# TiWO5 (Amm2): setting the volume per atom by biaxial strain in the (010) plane

Target: a volume per atom of 12.979 Å³ for TiWO5 (Amm2), within 0.040 Å³. The setting varied is biaxial strain in the (010) plane, and each run uses PET-OMAD-S in UPET. The available settings are limited to -1.2, 0, +1.2 and +2.4 %.

The first run, at 0 %, gives 12.899 Å³.

Current value: too low. As stretching a crystal usually gives it more volume, the search turns to +1.2 %, which returns 13.115 Å³.

The target of 12.979 Å³ sits between the results for 0 % and +1.2 %, two neighbouring settings, and neither is close enough. 0 % gives the nearer value, 12.899 Å³. A linear fit between the two suggests about +0.4 %.